At which share of Hf replaced by Sc does the density of HfN (rock salt) equal 4.55 g/cm³, within 0.50 g/cm³? PET-MAD-S 1.6 calculations in UPET are used to answer this. Runs are available at 0, 25, 50, 75 and 100 % and at no intermediate or further settings.

Starting at 0 %, the calculated value is 13.75 g/cm³. With the first run at the edge of the range giving too high a value, the search could only move in one direction. 25 % was therefore used next and gave 11.44 g/cm³. The straight line through the two most recent results crosses the target at about 100 %. At 100 %, the nearest setting available, the result is 4.36 g/cm³. The result is within the tolerance, which ends the search. In total, three runs were needed.